We look for a crystal with an ionisation energy of 7.8 eV, within 0.1 eV, among 9 films that contain magnesium. Each candidate is calculated separately with PBEsol, using Quantum ESPRESSO. Previous calculations supply the band gap of all candidates, as shown in the table below.

<table>
<tr><th>candidate</th><th>crystal structure</th><th>film</th><th>band gap (eV)</th></tr>
<tr><td>MgTa2O6(100)</td><td>P4_2/mnm</td><td>9.5 Å</td><td>3.31</td></tr>
<tr><td>MgZnHg3Te5(100)</td><td>Imm2</td><td>4.5 Å</td><td>1.50</td></tr>
<tr><td>MgPbSeS(11-20)</td><td>R3m</td><td>4.0 Å</td><td>2.48</td></tr>
<tr><td>MgHf2O5(001)</td><td>Cmcm</td><td>10.4 Å</td><td>3.55</td></tr>
<tr><td>MgSiO3(100)</td><td>C2/m</td><td>12.3 Å</td><td>4.56</td></tr>
<tr><td>MgSnO3(11-20)</td><td>R-3</td><td>10.6 Å</td><td>1.39</td></tr>
<tr><td>MgZn2CdO4(010)</td><td>Cm</td><td>8.3 Å</td><td>1.33</td></tr>
<tr><td>MgCd2S3(11-20)</td><td>P3m1</td><td>4.1 Å</td><td>2.50</td></tr>
<tr><td>SrMg4PbC2O2(11-20)</td><td>–</td><td>8 Å, Pb at the surface</td><td>0.52</td></tr>
</table>

Previous work on films that contain magnesium indicates that a larger band gap usually accompanies a higher ionisation energy. This relation helps decide which candidate to try next. For MgHf2O5(001), the first candidate, the result is 5.4 eV. The result lies below the target, so the next choice is MgSiO3(100), with a larger band gap of 4.56 eV. This gives 7.7 eV. That value is close enough to the target of 7.8 eV, so this crystal is the one sought.